Finding the strain along [001] under uniaxial stress at which the uniaxial stress of Ga2B3P5 (Imm2) is -2.145 GPa, within 0.500 GPa, took several PBEsol calculations in VASP 6.6.1, which I describe below. Runs are possible only at -2.4, -1.2, +1.2 and +2.4 %, so that is the set of settings to choose from.

At +1.2 %, the first calculation came out at 2.453 GPa.

Since the value was too high and more stretching needs more tensile stress, the sensible next step was -1.2 %. It gave -2.411 GPa. Since this lies within the tolerance, the search was complete after two runs.